Goal: the biaxial strain in the (11-20) plane that brings the volume per atom of NiAuPdSn (P3m1) to 18.40 Å³, within 0.03 Å³. Each run is a calculation with PET-MAD-S 1.6 in UPET. Runs are possible only at the following settings: -2.4, -1.2, 0, +1.2 and +2.4 %.

At 0 % the result is 18.19 Å³. So far the result is too low. It is known that stretching a crystal usually gives it more volume. That points to +1.2 % as the next setting, and it gives 18.31 Å³. From the last two runs, a linear estimate gives +2.1 %. The closest setting available is +2.4 %, and it gives 18.40 Å³. This lies within the tolerance of the target, so the search ends here.

The runs described so far are listed below in the order in which they were done.

```
strain (%),volume per atom (Å³)
0,18.19
1.2,18.31
2.4,18.40
```